At what biaxial strain in the (0001) plane does the mean nearest-neighbour distance of Zr2AlN (P6_3/mmc) reach 2.458 Å, within 0.001 Å? Calculations with PBE in VASP 6.6.1 answer this. The choice of setting is limited to -2, -1, 0, +1 and +2 %.

Starting at 0 % gives a value of 2.451 Å. A value that is too low calls for a change of setting. It is known that stretching a crystal usually moves its atoms apart. This points to +1 %. With +1 %, the value is 2.458 Å. That is within the allowed distance from 2.458 Å. The search is complete.